The task is to find the biaxial strain in the (100) plane that brings the minimum direct gap of Zn2CdS3 (Imm2) to 2.728 eV, within 0.009 eV. Each run uses GLLB-SC in GPAW. The geometries rest on a prior relaxation with PBE, a different method from the one used for the values. Runs are possible at -0.5, 0, +0.5 and +1 % only.

Starting at -0.5 %, the calculation gives 2.910 eV. The first result, from a setting at the end of the range, lies above the target. The remaining settings all lie on one side, and the search picks +0.5 % from them. This run returns 2.794 eV. A straight line through the two latest results meets the target near +1.07 %. The closest available setting is +1 %, which gives 2.725 eV. The value falls within the tolerance of the target, which ends the search.

The table that follows collects the runs described above in chronological order.

```
strain (%)  minimum direct gap (eV)
-0.5                          2.910
0.5                           2.794
1                             2.725
```